Search for a specified phonon-limited resistivity at 300 K among crystals of space group R32

The task is to identify which of 9 crystals of space group R32 has a phonon-limited resistivity at 300 K of 12.42 μΩ cm, within 0.50 μΩ cm. The phonon-limited resistivity at 300 K is calculated for one candidate at a time with r2SCAN in the unnamed plane-wave code.

The candidates and their Drude plasma energy, as obtained in earlier calculations, are listed in the table below.

```
candidate  Drude plasma energy (eV)
InPd5                         4.827
InAg5                         7.248
InAu5                         7.648
InCu5                         8.002
VMo2N3                        6.037
Al5Mo                         4.183
TaAl5                         3.960
VW2N3                         6.261
Al5W                          4.393
```

The selection relies on a trend seen in earlier results for crystals of space group R32: those with a higher Drude plasma energy mostly have a lower phonon-limited resistivity at 300 K. The first candidate is InAg5, whose phonon-limited resistivity at 300 K comes out as 4.91 μΩ cm. Since the result falls short of the target, the next candidate should have a lower Drude plasma energy. This is InPd5 (4.827 eV), which gives 8.01 μΩ cm. The result lies below the target, so TaAl5 is taken next because of its lower Drude plasma energy of 3.960 eV. It gives 12.17 μΩ cm. This is the crystal that was sought, and the search ends.